At which pressure does the lattice parameter b of Zr2I3Br3 (Pm) reach 6.23 Å, within 0.01 Å? Calculations with PBE+D3(BJ) in VASP 6.6.1 should answer this. Keep in mind that runs are restricted to 0, 0.5, 1 and 1.5 GPa.

Run one is at 0 GPa and yields 6.34 Å. We are too high at the moment. Since pressure usually shortens the lattice parameters, 1 GPa is the sensible next step. It comes out at 6.26 Å. A straight line through the last two runs reaches the target at about 1.37 GPa. The nearest available setting is 1.5 GPa, which gives 6.23 Å. Good enough. The search is finished.

All runs described above, in the order they were made:

\begin{tabular}{lr}
\hline
pressure (GPa) & b (Å) \\
\hline
0 & 6.34 \\
1 & 6.26 \\
1.5 & 6.23 \\
\hline
\end{tabular}